## Setting thickness of a film with (101) faces so that Mg4SiGe (P4/mmm) has the wanted mean nearest-neighbour distance

Question: at which thickness of a film with (101) faces does the mean nearest-neighbour distance of Mg4SiGe (P4/mmm) reach 2.6910 Å, within 0.0009 Å? Answered with LDA calculations in VASP 6.6.1. Runs are limited to 3.6, 7.2, 10.9 and 14.5 Å.

Run 1 at 10.9 Å yields 2.6832 Å. Below target. To find the direction, a second run at 3.6 Å: 2.6733 Å. That went the wrong way. Trying 14.5 Å instead gives 2.6910 Å. This is within the tolerance, so the search ends.